This search aimed to find the biaxial strain in the (001) plane that brings the in-plane stress of Cs2CdPbBr6 (Fm-3m) to -1.262 GPa, within 0.100 GPa. All runs used PBEsol in Quantum ESPRESSO. The possible settings were -2, -1, +1 and +2 %, and runs were restricted to these.

The first run, at +1 %, gave 0.522 GPa. Because more stretching needs more tensile stress and the last result was too high, the next setting followed directly: -2 %. Its run gave -1.287 GPa. This was close enough to -1.262 GPa, which ended the search after two runs. Exactly -1.262 GPa would lie at about -1.96 %, interpolated between the runs.